### Work function screening across films that contain phosphorus

Question: which of 13 films that contain phosphorus has a work function of 5.07 eV, within 0.07 eV? Work function was calculated one candidate at a time with PBEsol in VASP.

The mean nearest-neighbour distance of each candidate is known from earlier calculations:

| candidate | crystal structure | film | mean nearest-neighbour distance (Å) |
|---|---|---|---|
| NbP2(100) | C2/m | 15.4 Å | 2.417 |
| FeCo2WP2(100) | Pmn2_1 | 5.4 Å | 2.219 |
| NiP2(001) | C2/c | 12.1 Å | 2.170 |
| Ca2P(10-11) | R-3m | 10.6 Å | 2.754 |
| GdP(001) | – | 8 Å, Gd at the surface | 2.791 |
| LuNiP(110) | half-Heusler | 10.2 Å | 2.430 |
| Al4InSb4P(100) | I-4 | 4.8 Å | 2.636 |
| Ga3Bi2P(110) | – | 13 Å, P at the surface | 2.564 |
| GaP(001) | rock salt | 5.1 Å | 2.438 |
| Ru2AsP(100) | Pmn2_1 | 9.6 Å | 2.325 |
| B3P2N(100) | Imm2 | 4.5 Å | 1.654 |
| WP(11-20) | WC type | 4.8 Å | 2.419 |
| MnP(100) | Pnma | 5.1 Å | 2.272 |

Among films that contain phosphorus, a larger mean nearest-neighbour distance has mostly gone with a smaller work function in earlier results, so the search uses that.

I started with Ca2P(10-11). Result: 2.61 eV.

Too low, so next a crystal with a smaller mean nearest-neighbour distance: B3P2N(100) (1.654 Å), which gives 5.65 eV.

That is above target. Next is FeCo2WP2(100), with a larger mean nearest-neighbour distance of 2.219 Å. Result: 4.85 eV.

A straight line through the last two results puts the target at a mean nearest-neighbour distance of about 2.064 Å. The closest remaining candidate is NiP2(001) (2.170 Å), which gives 5.10 eV.

This crystal meets the target within the tolerance. Total: four runs.